Setting the volume per atom of CuI (zinc blende) by means of the share of I replaced by Br

The question here is at which share of I replaced by Br the volume per atom of CuI (zinc blende) reaches 24.87 Å³, within 0.20 Å³. I answered it with PET-MAD-S 1.6 calculations in UPET 0.3.1. Only a fixed set of settings could be run, namely 0, 25, 50, 75 and 100 %.

A first run at 25 % resulted in 26.05 Å³. The result lay above the target, and with only one run the direction was unclear. A run at 75 % gave 23.71 Å³. The last two runs, joined by a straight line, point to about 50 %. I therefore calculated at 50 % and obtained 24.89 Å³. With this value inside the tolerance, I ended the search, having made three runs.